Lattice parameter c of LiAlS2 (P-4m2) and the share of Al replaced by Ga required for a given value

The task is to find the share of Al replaced by Ga at which LiAlS2 (P-4m2) has a lattice parameter c of 4.8797 Å, to within 0.0070 Å. The answer is sought through PBE+D3(BJ) calculations in VASP. Calculations are available at the following settings only: 0, 33.3, 66.7 and 100 %.

At 100 %, the starting point, the result is 4.9248 Å. At the extreme setting used first, the value was too high. This leaves only the settings on one side to be tried. The run at 66.7 % gives 4.8941 Å.

The last step went the right way but not far enough, so the next run is at 0 %, further on. It gives 4.8217 Å. The target lies between the results at 0 % and 66.7 %, so the next run is at 33.3 %, between them. It gives 4.8598 Å. The target of 4.8797 Å lies between the results for 33.3 % and 66.7 %, which are neighbouring settings, but neither falls within the tolerance. The closer of the two is 66.7 %, at 4.8941 Å. A linear interpolation between them reaches the target at about 53 %.